Finding the pressure at which the lattice parameter c of Zr2HfTaSi4 (Pmmm) is 7.5628 Å, within 0.0020 Å, took several PET-MAD-S 1.6 calculations in UPET, which I describe below. I should add that I can only run the calculations at 0, 1.5, 3 and 4.5 GPa and at nothing in between.

The first run, at 0 GPa, gave 7.5946 Å.

The value so far was too high, and since pressure usually shortens the lattice parameters, the next setting had to lie on the side that corrects this. I chose 3 GPa, which gave 7.5616 Å.

Since this lies within the tolerance, the search was complete after two runs.